# The share of P replaced by As at which LiZnP (half-Heusler) attains a given volume per atom

The question is at which share of P replaced by As the volume per atom of LiZnP (half-Heusler) reaches 18.4 Å³, within 0.1 Å³. Calculations with RPBE in GPAW answer it. Runs could be performed at 0, 25, 50, 75 and 100 % and at no other settings.

The search starts at 0 %, which gives 16.4 Å³. The first run, at the extreme end of the available settings, gives a value below the target, so only the settings on one side remain. The next is 50 %, which gives 17.4 Å³. A straight line through the last two runs reaches the target at about 100 %. The nearest available setting, 100 %, gives 18.4 Å³. This falls within the tolerance, which concludes the search.